Which of 10 crystals that contain lanthanum has a volume per atom of 13.128 Å³, within 0.500 Å³? I calculate the volume per atom with PBEsol in VASP, one candidate at a time.

As a guide, here is the known mean atomic mass of each candidate.

```
candidate           mean atomic mass (u)
LaScO3 (P2_1/m)                     46.4
La2VMnS6 (Fm-3m)                    57.6
LaBiO3 (R3c)                        79.2
La2Se3 (P-3m1)                     102.9
La2AlBO6 (P4/mmm)                   41.2
La3AgSiS7 (P6_3)                    64.8
LaGaInPd (Cmmm)                    107.5
LaSc2BiO6 (I-42m)                   53.4
NaLiLa2Hf4O12 (P1)                  60.7
LaScFe2O6 (R32)                     39.2
```

For crystals that contain lanthanum, earlier results suggest that the volume per atom is mostly larger where the mean atomic mass is higher. I let this guide the search.

First I calculate LaBiO3, which gives 16.638 Å³. That is too high, so I turn to a crystal with a lower mean atomic mass: NaLiLa2Hf4O12, whose mean atomic mass is 60.7 u. It gives 12.873 Å³. This crystal meets the requirement, so no further candidates need to be checked.